### Finding a crystal with a specified band gap among crystals of space group R-3m that contain oxygen

A band gap of 1.750 eV, with a tolerance of 0.100 eV, is to be found among 13 crystals of space group R-3m that contain oxygen. Each candidate is calculated separately with LDA in GPAW 26.7.0.

From earlier calculations, formation energy is available for every candidate and is given in the table below.

```
candidate  formation energy (eV/atom)
KInO2                          −1.573
SrCdO2                         −2.156
Fe2CO                          −0.409
KScO2                          −3.136
LiAlO2                         −3.044
RbKPb2O3                       −1.420
Pb2SO                          −0.827
SrCaO2                         −3.168
AlAuO2                         −2.158
MgZnO2                         −2.326
KLaO2                          −2.916
SrMgO2                         −2.866
Ga6O                           −0.336
```

Since earlier results for crystals of space group R-3m that contain oxygen show that a smaller band gap is mostly found together with a higher formation energy, the candidates were chosen accordingly. The first candidate is KLaO2, for which a band gap of 3.598 eV is obtained. To bring the result down, SrCdO2 was tried, having a higher formation energy of −2.156 eV/atom. It gives 1.788 eV. This crystal meets the tolerance and is the one that was looked for.